Which of these 9 films that contain arsenic reaches an ionisation energy of 5.62 eV, to within 0.04 eV? Candidates were calculated one by one, SCAN in GPAW. Geometries come from an earlier relaxation with PBE. Known band gaps from earlier calculations, per candidate:

```
candidate         crystal structure                     film  band gap (eV)
In3SbAs2(110)                     –  13 Å, Sb at the surface            0.4
Ga2InAsP2(100)                    –   8 Å, As at the surface            1.5
Al3As2P(11-20)                 P3m1                    8.0 Å            1.5
AlAs(110)               zinc blende                   18.2 Å            1.3
AlGa2As3(11-20)                P3m1                    4.1 Å            1.9
Al6As5P(10-10)                 P31m                    6.0 Å            1.3
Ga2AsP(100)                    C2/m                   13.1 Å            0.3
AlGa2AsP2(11-20)               P3m1                    4.0 Å            2.2
AlGa2As2P(11-20)               P3m1                    6.0 Å            0.6
```

Among films that contain arsenic, a larger band gap has mostly gone with a higher ionisation energy in earlier results, so the search uses that.

Starting with Al3As2P(11-20), the ionisation energy comes out as 5.75 eV.

That is above target. Next is AlAs(110), with a smaller band gap of 1.3 eV. Result: 5.59 eV.

That is close enough to 5.62 eV to be within the tolerance, so this crystal is the one sought.